**Selecting from crystals that contain indium a crystal with a required maximum zone-centre phonon frequency without LO shift**

The target is a maximum zone-centre phonon frequency without LO shift of 129.03 cm⁻¹, within 10.00 cm⁻¹, among 11 crystals that contain indium. Calculations with PET-OMat-S in UPET were done for one candidate at a time. The mean nearest-neighbour distance of each candidate is already known from earlier calculations and is listed in the table below.

| candidate | mean nearest-neighbour distance (Å) |
|---|---|
| GaInAs2 (P3m1) | 2.55 |
| YGaInP3 (C2/m) | 2.67 |
| In7As6P (R3m) | 2.66 |
| Ga3In3As5P (Pmm2) | 2.52 |
| YIn4N5 (I4/mmm) | 2.32 |
| Ga2In3Pt3 (Pmm2) | 2.69 |
| InCuSnBi (P3m1) | 2.83 |
| In4As2PN (P-42m) | 2.41 |
| Sc2GaIn2N5 (R3m) | 2.25 |
| In6Sb5N (P-4m2) | 2.73 |
| Al5GaInAs7 (Cm) | 2.49 |

In earlier results for crystals that contain indium, the mean nearest-neighbour distance and the maximum zone-centre phonon frequency without LO shift mostly move in opposite directions, with a larger mean nearest-neighbour distance going with a lower maximum zone-centre phonon frequency without LO shift, and this guided the choice.

First, Al5GaInAs7 was calculated, and the result is 356.78 cm⁻¹. Since the result is too high, I moved to InCuSnBi, whose mean nearest-neighbour distance is larger at 2.83 Å, and this gives 134.03 cm⁻¹. Since this is within the tolerance, the search ended here with the crystal that was being looked for, having needed two runs.